### Dependence of the minimum direct gap of Zn4TeSe2S (P3m1) on biaxial strain in the (0001) plane

This section determines the biaxial strain in the (0001) plane for which the minimum direct gap of Zn4TeSe2S (P3m1) is 0.832 eV within 0.008 eV. All runs use r2SCAN in VASP. Runs are available at -2, -1, 0, +1 and +2 % and at no intermediate or further settings.

The run at 0 % is the first and gives 0.867 eV. The first value exceeds the target. To find which way to go, +2 % is tried next, which gives 0.931 eV. Drawing a straight line through the last two points puts the target near -1.1 %. The run at -1 %, the nearest available setting, gives 0.827 eV. This is within the tolerance, so the search ends after three runs.